Using PBE in the unnamed plane-wave code, we searched for the share of Si replaced by Sn at which SiGe (wurtzite) has a volume per atom of 27.18 Å³, within 0.40 Å³. Only 0, 33.3, 66.7, 83.3 and 100 % are available as settings for the runs.

We started at 100 %. This gives 29.97 Å³. The result of the first run was too high. That run used a setting at the end of the range, so only one side was left to search. With 83.3 %, the value was 28.41 Å³.

A straight line through the last two runs reaches the target at about 70 %. The nearest available setting is 66.7 %, which gives 26.91 Å³. The target was 27.18 Å³, and this result is within the tolerance. The search ended after three runs.